### Band gap of GeC (P6_3mc) as a function of strain along [0001] under uniaxial stress

Calculations with PBEsol in Quantum ESPRESSO are used to find the strain along [0001] under uniaxial stress that brings the band gap of GeC (P6_3mc) to 1.789 eV within 0.020 eV. Calculations are available only at the following settings: -4.5, -3, -1.5 and 0 %.

The search begins at 0 %, which gives 2.052 eV.

The first run used the setting at one end of the available range, and its result was too high. Only settings on one side therefore remain, and the next run uses −3 %. It gives 1.798 eV. The result is close enough to the target, and the search stops after two runs.